## Target substitution energy: a search through sulfur-doped crystals

Goal: among 13 sulfur-doped crystals, a crystal with a substitution energy of -0.4 eV (within 0.1 eV). Each candidate was run singly with PBEsol in VASP.

For each candidate the change in volume per atom had been calculated before. The table gives these values.

```
candidate   crystal structure                     defect  change in volume (%)
InSb              zinc blende  S-doped, cell of 32 atoms                  -1.0
Cd2TeSe                   R3m  S-doped, cell of 28 atoms                  -0.9
Ga3As2P                    Cm  S-doped, cell of 24 atoms                   0.3
Cd2SnTeSe2               P3m1  S-doped, cell of 24 atoms                  -0.8
TiMoP2                   Imm2  S-doped, cell of 36 atoms                  -0.1
AlP                  wurtzite  S-doped, cell of 36 atoms                  -0.3
AlInSbP                 P-4m2  S-doped, cell of 32 atoms                   0.2
TaNb3N4                 P-6m2  S-doped, cell of 32 atoms                   2.6
Hf4CN3                  Pm-3m  S-doped, cell of 32 atoms                   2.5
TaNb2CN2                 I4mm  S-doped, cell of 30 atoms                   3.3
Hf4C3N                   Cmmm  S-doped, cell of 32 atoms                   2.7
Rb2AgMoCl6              Fm-3m  S-doped, cell of 30 atoms                  -0.6
ZrOsP                   P-62m  S-doped, cell of 27 atoms                   0.2
```

Earlier results for sulfur-doped crystals showed that those with a larger change in volume per atom mostly had a higher substitution energy. This guided the choice of candidates.

1. The search began with S-doped Cd2SnTeSe2. Result: 0.0 eV.
2. Since the value was too high, the next candidate needed a smaller change in volume per atom. S-doped InSb, at -1.0 %, was run and gave -0.4 eV.

That matched the target of -0.4 eV within the tolerance, and the search among crystals stopped here.